For ZrAg (P4/nmm), the volume per atom should reach 19.47 Å³, within 0.02 Å³. The strain along [110] under uniaxial stress needed is found with PBEsol in the unnamed code. The choice is limited to 0, +1.2, +2.4 and +3.6 %, since runs are possible only there.

The first run, at 0 %, gives 19.37 Å³.

The value so far is too low. Since stretching a crystal usually gives it more volume, the next setting is +2.4 %, which gives 19.57 Å³.

Through the last two results, a straight line meets the target at about +1.2 %, so the next run is at +1.2 %. It gives 19.47 Å³.

The result is within the tolerance, and no further run is needed.